# Finding the pressure that gives ScGaS3 (P3m1) a chosen volume per atom

To find where the volume per atom of ScGaS3 (P3m1) equals 20.803 Å³ within 0.030 Å³, we vary the pressure and calculate each setting with PBE+D3(BJ) in GPAW 26.7.0. We compute this quantity only at 0, 0.5, 1 and 1.5 GPa.

A first calculation at 0 GPa gives 21.047 Å³. With the current value too high, we turn to 1 GPa, because pressure lowers the volume per atom. This run yields 20.595 Å³. Drawing a straight line through the two latest results places the target at about 0.54 GPa. At the nearest setting, 0.5 GPa, we find 20.807 Å³. This result lies within the tolerance, and the search ends.

The runs appear below in the sequence in which we performed them.

| pressure (GPa) | volume per atom (Å³) |
|---|---|
| 0 | 21.047 |
| 1 | 20.595 |
| 0.5 | 20.807 |